This section searches for the strain along [11-20] under uniaxial stress that gives AlCuS2 (P6_3/mmc) a maximum zone-centre phonon frequency without LO shift of 506.0 cm⁻¹, with a tolerance of 0.6 cm⁻¹. All runs use r2SCAN+D3(BJ)-ATM, as implemented in the unnamed code. The available settings are limited to -1.2, 0, +1.2 and +2.4 %.

The first run, at -1.2 %, gives 514.0 cm⁻¹. With the extreme setting already giving too high a value, only settings in one direction are left to test. Next is +1.2 %, with a result of 505.9 cm⁻¹. This run is within the tolerance, and the search concludes after two runs.